We searched for the pressure that brings the mean nearest-neighbour distance of LiInH2F2 (R3m) to 1.881 Å within 0.004 Å, calculating each setting with PET-OMAD-S in UPET 0.3.1. The available runs are restricted to 0, 2, 4, 6 and 8 GPa, and intermediate settings were not computed.

We started at 0 GPa, which gives 1.925 Å. The value so far is too high, and since pressure usually brings the atoms closer together, the next run moved to 4 GPa, which gave 1.883 Å. That is close enough to the target, 1.881 Å, and the search stops here after two runs.